## Locating the biaxial strain in the (0001) plane at which In2SbP (P3m1) attains a target in-plane stress

This search seeks the biaxial strain in the (0001) plane for which In2SbP (P3m1) has an in-plane stress of -0.6 GPa, with a tolerance of 0.1 GPa. Each run is an LDA calculation performed in VASP 6.6.1. Within this study, a crystal can be evaluated at -1, -0.5, +0.5 and +1 % only.

A first calculation is made at +1 % and returns 1.1 GPa. So far the value is too high. It is known that more stretching needs more tensile stress. The search therefore moves to +0.5 %, and the result is 0.6 GPa. The last two results, joined by a straight line, point to about -0.70 %. Calculation at the nearest available setting, -0.5 %, returns -0.6 GPa. This value satisfies the tolerance, and the search therefore ends.